This section describes a search: at which biaxial strain in the (0001) plane does the density of SiO2 (P3_221) come to 2.559 g/cm³, within 0.009 g/cm³? The calculations were done with PET-OMAD-S, using UPET. We can run the calculation at -2, -1, 0, +1 and +2 %, and at no other setting.

We start at 0 % and obtain 2.580 g/cm³.

The result so far is too high, and stretching a crystal usually lowers its density. On that basis the search continues with +1 %, which returns 2.536 g/cm³.

The search ends without a match. The target of 2.559 g/cm³ falls between the results for 0 % and +1 %, which are neighbours among the available settings, yet both miss it by more than the tolerance. Of the two, 0 % comes closest at 2.580 g/cm³. Interpolating linearly, the target would be reached at about +0.5 %.